**A screen of crystals that contain nitrogen for a chosen minimum direct gap**

We have 11 crystals that contain nitrogen. We want one whose minimum direct gap is 1.82 eV, give or take 0.09 eV. The minimum direct gap comes from rSCAN calculations in VASP, one crystal after another. The atomic positions and cells were first relaxed with PBEsol.

Known in advance: the mean atomic mass of each candidate. Here it is:

| candidate | mean atomic mass (u) |
|---|---|
| InBN2 (P3m1) | 38.4 |
| NaNO3 (R-3c) | 17.0 |
| YSc2In3N6 (C2) | 50.6 |
| YSc2Al3N6 (C2) | 28.7 |
| LaSc4InN6 (C2/m) | 43.1 |
| ScInN2 (P4/mmm) | 46.9 |
| Al2Ga3N5 (Imm2) | 33.3 |
| YSc4InN6 (C2/m) | 39.0 |
| Al3Ga4N7 (R3m) | 32.7 |
| Hf3Si3N8 (Pm) | 52.3 |
| BN (zinc blende) | 12.4 |

For crystals that contain nitrogen, a higher mean atomic mass mostly means a smaller minimum direct gap. We use this to choose the next candidate.

We calculate ScInN2 first. It gives 1.48 eV.

This is too low. So the next crystal should have a lower mean atomic mass. We take LaSc4InN6, with mean atomic mass 43.1 u. It gives 1.82 eV.

So this is the crystal we were looking for.